Which of 13 crystals of 5 elements has an effective hole mass of 0.75 mₑ, within 0.08 mₑ? To find out, I calculated the effective hole mass for one candidate at a time. I used r2SCAN in VASP 6.6.1.

We begin with known values. The following table gives the band gap of each candidate from earlier calculations.

```
candidate	structure	band gap (eV)
Be2SiSnSb2As2	P1	0.404
Zn3CdTeSeS2	Cm	0.916
Al3GaSb2AsP	Pm	1.068
CaMgInAgSe4	I-4	1.720
YScAlInN4	Pm	1.816
ZrSiGeSnO8	Pmmm	1.873
Ag2HgSiTe3S	Cm	0.634
Zn4Be2Cd3Hg3S12	Cm	1.175
MgCdGePbO6	R3	1.008
Al2InSi3C3N3	P31m	3.370
Y4Hf2TiSnO14	C2/m	3.551
MgCdHg2SeS3	Pm	0.648
Zn3Cd5Te2Se2S4	Cm	0.721
```

Among crystals of 5 elements, a larger band gap mostly goes with a larger effective hole mass. This is known from earlier results. It helps us choose the next candidate. The search begins with Be2SiSnSb2As2. Its effective hole mass is 0.17 mₑ. The value lies below the target. A crystal with a larger band gap is therefore next. This is Zn4Be2Cd3Hg3S12, at 1.175 eV. The result is 0.44 mₑ. I drew a straight line through the last two results. It meets the target at a band gap of roughly 2.060 eV. ZrSiGeSnO8 is nearest to this, with 1.873 eV, and gives 2.18 mₑ. This result is too high. So the next candidate should have a smaller band gap. I chose CaMgInAgSe4, with a band gap of 1.720 eV. It gives 0.74 mₑ. The result lies within the tolerance. This crystal is the answer, found after four runs.